Which of the crystals that contain cadmium has the wanted mean nearest-neighbour distance

The task is to find, among 13 crystals that contain cadmium, a crystal with a mean nearest-neighbour distance of 2.87 Å, give or take 0.04 Å. We compute the candidates one by one with rev-vdW-DF2 in CP2K.

For all candidates, the mean atomic mass is known in advance:

```
candidate	mean atomic mass (u)
Ca2CdC3N6 (C2/m)	26.05
Cd4AsPCl2 (Pm)	78.30
CdZnS2 (P3m1)	60.48
CdHg2 (I4/mmm)	171.20
CdHg3TeS3 (Pmm2)	117.25
Cd2SeS (R-3m)	83.96
CdGeAsP (R3m)	72.73
Cd2SnO4 (Imma)	58.22
CdBi4Te7 (P-3m1)	153.46
HgCdTe2 (R3m)	142.05
CdTe (zinc blende)	120.00
RbCdBr3 (cubic perovskite)	87.52
CdI2 (R-3m)	122.07
```

We use a trend from earlier results for crystals that contain cadmium: where the mean atomic mass is higher, the mean nearest-neighbour distance is mostly larger. The first candidate is CdI2. Its mean nearest-neighbour distance comes out as 3.04 Å. Too high. Next is CdHg3TeS3, whose mean atomic mass is lower, at 117.25 u. The result is 2.76 Å. Below target. CdTe has a higher mean atomic mass, 120.00 u, and gives 2.86 Å. This crystal is the one we were looking for.